The aim was to find the pressure at which Co2NiIr (P4/mmm) attained a Fermi velocity of 2.59 ×10⁵ m/s within 0.01 ×10⁵ m/s. Calculations were performed with PBE in VASP. Only the settings 0, 4, 8, 12 and 16 GPa were available for the calculations.

At 0 GPa, the initial run resulted in 2.55 ×10⁵ m/s.

An extreme setting was used first, and its result was too low. This left settings on one side only. Of these, 4 GPa was calculated next, with a result of 2.59 ×10⁵ m/s. The result was accordingly accepted as matching the target of 2.59 ×10⁵ m/s, and the search was stopped.